**Zr5HfN6 (P-6m2): setting the mean nearest-neighbour distance by biaxial strain in the (10-10) plane**

Our goal here: a mean nearest-neighbour distance of 2.276 Å for Zr5HfN6 (P-6m2), within 0.001 Å, by choosing the right biaxial strain in the (10-10) plane. All runs are done with r2SCAN in VASP 6.6.1. Runs can only be done at the following settings: 0, +1.2, +2.4 and +3.6 %.

The first run, at 0 %, gives 2.285 Å.
The first run, at the outermost setting, gave a value that is too high. With that, the search can only move in one direction. Next comes +1.2 %, with a result of 2.282 Å.
From the last two runs, a linear estimate puts the target at roughly +3.6 %. We run at +3.6 %, as close as we can get, and obtain 2.274 Å.
The runs at +1.2 % and +3.6 % bracket the target. We go to +2.4 %, between them, and get 2.279 Å.
No available setting hits the target. The settings +2.4 % and +3.6 % are neighbours, and 2.276 Å falls between their results without either coming close enough. The best we have is +3.6 %, which gives 2.274 Å. Interpolating linearly between them, the target would be reached at about +3.1 %.